# Locating a prescribed volume per atom within crystals that contain tin

Which of 11 crystals that contain tin has a volume per atom of 25.42 Å³, within 0.40 Å³? The volume per atom is calculated with rev-vdW-DF2 in VASP, one candidate at a time.

Candidates, with their mean atomic mass as already known:

```
candidate,structure,mean atomic mass (u)
WSnTe4,P2/m,135
MgCuSn2H6,Amm2,33
TiSnS4,P-3m1,49
GeSn3C4,Pmm2,60
Sn2SeS,Amm2,87
SnO,Pbcm,67
Ti2Si3Sn2C3,P3m1,45
V2Ge2SnC,P3m1,63
SnS,Cmc2_1,75
NbSn2SbO6,Amm2,55
GeSnSeS,Pmc2_1,76
```

Earlier results for crystals that contain tin show that those with a higher mean atomic mass mostly have a larger volume per atom. This guides the choice of candidates. Run 1: MgCuSn2H6, with a volume per atom of 13.66 Å³. This is too low, so the next candidate has a higher mean atomic mass: Sn2SeS, with 87 u. It gives 25.48 Å³. This matches 25.42 Å³ within the tolerance. The search ends here.